Which of 8 crystals of two elements has a minimum direct gap of 6.09 eV, within 0.20 eV? To answer this, candidates are calculated one after another with PBEsol0 in the unnamed plane-wave code. Before these calculations, the structures were relaxed with a different method, PBE.

The mean atomic mass is already known for each candidate and is listed in the table below.

```
candidate    structure  mean atomic mass (u)
CsAu         CsCl type                 164.9
ZnF2            rutile                  34.5
ZnS             P6_3mc                  48.7
GeO2            P3_221                  34.9
GaAs       zinc blende                  72.3
SiGe              P3m1                  50.4
BAs        zinc blende                  42.9
SnO2            P3_221                  50.2
```

The choice was guided by earlier results for crystals of two elements, among which those with a higher mean atomic mass mostly have a smaller minimum direct gap.

1. ZnS is calculated first, with a result of 3.79 eV.
2. This is too low, so a crystal with a lower mean atomic mass is next: ZnF2, whose mean atomic mass is 34.5 u. It gives 6.70 eV.
3. The last two results give a linear estimate of about 37.5 u for the mean atomic mass. Among the candidates left, GeO2 is closest with 34.9 u, and its result is 5.82 eV.

The closest result in this search was 5.82 eV for GeO2. Based on the rule used and on all results so far, the wanted crystal needs a mean atomic mass between 34.5 u and 34.9 u, and none of the remaining candidates has one. The search therefore ends without finding it.